### Selection of a crystal with a given mean nearest-neighbour distance from crystals of three elements

This page records a search among 11 crystals of three elements for a mean nearest-neighbour distance of 2.05 Å, within 0.03 Å. Each candidate is calculated in turn with PET-OMat-S in UPET.

The candidates are listed with their known mean atomic mass.

| candidate | mean atomic mass (u) |
|---|---|
| Co2NiS4 (spinel) | 44 |
| TiSi2O6 (C222) | 22 |
| Mn3Fe3Si2 (P-6m2) | 49 |
| Al4SbAs3 (Amm2) | 57 |
| CoAgIr (Imm2) | 120 |
| B3SbN2 (P3m1) | 30 |
| NbRuO4 (Cmmm) | 43 |
| YCoGe5 (P4/mmm) | 73 |
| Si9Ge3N16 (P1) | 25 |
| AlGa7As8 (P3m1) | 70 |
| SrPt2O6 (P-31m) | 64 |

Among crystals of three elements, a higher mean atomic mass has mostly been found together with a larger mean nearest-neighbour distance in earlier results. The choice of the next candidate was guided by this. First, Al4SbAs3 is tried, giving 2.51 Å. With the result above the target, TiSi2O6 is calculated next, as its mean atomic mass of 22 u is lower. This yields 1.65 Å. The linear estimate from the last two results is a mean atomic mass of about 38 u. The remaining candidate nearest to that is NbRuO4, at 43 u, and it gave 2.02 Å. Since the result lies within the tolerance of the target, the search among the crystals is ended here, after three runs.